The search here runs through 12 crystals that contain aluminium, looking for an effective hole mass of 0.328 mₑ within 0.030 mₑ. Each candidate is calculated in turn with r2SCAN, using VASP 6.6.1. Before these calculations, the crystal structures had been relaxed with PBEsol. Earlier calculations already give the band gap of each candidate, as the table shows.

```
candidate      structure  band gap (eV)
YAlGa2N4            P3m1          2.377
AlInSbP            P-4m2          0.550
Al3Ga2InAs3P3         Cm          1.755
YScAlN3             Imm2          0.976
Al3GaS6               R3          2.317
AlGa2In2As5           Cm          0.783
AlP             wurtzite          2.299
Al2GaSb2P             Cm          1.027
Al4GaP5              R3m          1.843
AlGa3P4              R3m          1.862
MgAl4CdO8          F-43m          4.283
Al4AsP3              R3m          1.639
```

Earlier results for crystals that contain aluminium show that those with a larger band gap mostly have a larger effective hole mass as well, which helps guide the choice. To begin, AlGa2In2As5 is calculated. Its effective hole mass is 0.124 mₑ. To bring the value up, a crystal with a larger band gap is chosen: Al3Ga2InAs3P3, at 1.755 eV. It gives 0.249 mₑ. Joining the last two results with a straight line points to a band gap of roughly 2.369 eV. That makes YAlGa2N4, with 2.377 eV, the next choice. It returns 0.879 mₑ. A straight line through the last two results puts the target at a band gap of about 1.833 eV. Of the candidates left, Al4GaP5 comes nearest (1.843 eV), and it gives 0.341 mₑ. This crystal fits, and the search ends here.